# Which biaxial strain in the (0001) plane sets the maximum zone-centre phonon frequency without LO shift of ZrTe2 (CdI2 type) to a given value

Question: at what biaxial strain in the (0001) plane does the maximum zone-centre phonon frequency without LO shift of ZrTe2 (CdI2 type) reach 224.4 cm⁻¹, within 0.4 cm⁻¹? I answered this with PBE+D3(BJ) calculations in VASP. There are no runs outside -0.75, 0, +0.75 and +1.5 %, so intermediate settings cannot be checked.

A first run at -0.75 % yields 226.9 cm⁻¹.
Result of the first run is too high, and it was taken at the outermost setting. The search therefore continues on the only side left, with +0.75 %, giving 221.7 cm⁻¹.
A straight-line estimate through the last two runs gives about -0.03 %. Running the nearest setting, 0 %, yields 224.4 cm⁻¹.
The target was 224.4 cm⁻¹, and this result is within the tolerance, which ends the search.